### Adjusting biaxial strain in the (001) plane to reach a chosen in-plane stress in AuSn2 (Pbca)

For AuSn2 (Pbca), the in-plane stress depends on the biaxial strain in the (001) plane. Runs with PBE in VASP 6.6.1 find the biaxial strain in the (001) plane that gives 0.7 GPa, within 0.2 GPa. The choice of setting is limited to -1.5, -0.75, +0.75 and +1.5 %.

Run 1 is at -1.5 %. It gives -1.7 GPa. The value so far is too low. Since more stretching needs more tensile stress, the next setting is +0.75 %. It gives 0.8 GPa. This lies within the tolerance. The search is complete after two runs. Interpolation between the runs puts exactly 0.7 GPa at about +0.660 %.